How the biaxial strain in the (0001) plane changes the strain normal to the plane of ZrSnSe3S (P3m1)

Our task concerns ZrSnSe3S (P3m1). We look for the biaxial strain in the (0001) plane at which its strain normal to the plane is -0.75 %, within 0.10 %. The calculations use r2SCAN+rVV10 and run in VASP. Only the following settings can be chosen for a run: -2.4, -1.2, +1.2 and +2.4 %.

We begin at -2.4 %. The first run gives 1.39 %. The current value is too high. Here the physics helps, since a crystal that is stretched in a plane usually gets thinner across it. The next setting is therefore -1.2 %. It gives 0.71 %. A straight line through the two latest points crosses the target at roughly +1.4 %. So we go to +1.2 %, the nearest setting. This gives -0.78 %. This value lies within the tolerance. The search ends after three runs.